## Biaxial strain in the (0001) plane needed for a given in-plane stress in Mo2Se3S (P-3m1)

This search looks for the biaxial strain in the (0001) plane at which the in-plane stress of Mo2Se3S (P-3m1) comes to -2.065 GPa, to within 0.400 GPa. r2SCAN+D3(BJ) calculations, run in VASP. The available settings are -1.5, -0.75, +0.75 and +1.5 %, and no others can be run.

The starting run, at +0.75 %, yields 1.610 GPa. Current result: too high. Because more stretching needs more tensile stress, -1.5 % is the setting to try next. The run gives -3.995 GPa. The last two runs put the target at about -0.73 % on a straight line. The closest setting, -0.75 %, gives -2.027 GPa. This result is close enough to -2.065 GPa, and the search ends.